The aim is to identify the biaxial strain in the (100) plane for which ZrTiCu2 (Amm2) exhibits a Fermi velocity of 1.884 ×10⁵ m/s within 0.008 ×10⁵ m/s. The calculations employ PBEsol as implemented in SIESTA 5.4.2. Runs could be performed exclusively at -1.6, -0.8, 0, +0.8 and +1.6 %, and no intermediate settings were considered.

The search starts at 0 % and returns 1.925 ×10⁵ m/s. The first value is above the target, and a single point cannot show the trend. A run at +1.6 % therefore follows, giving 2.006 ×10⁵ m/s. A straight line through the last two runs reaches the target at approximately -0.81 %. The nearest available setting, -0.8 %, gives 1.882 ×10⁵ m/s. With this result inside the tolerance, the search is complete after three runs in total.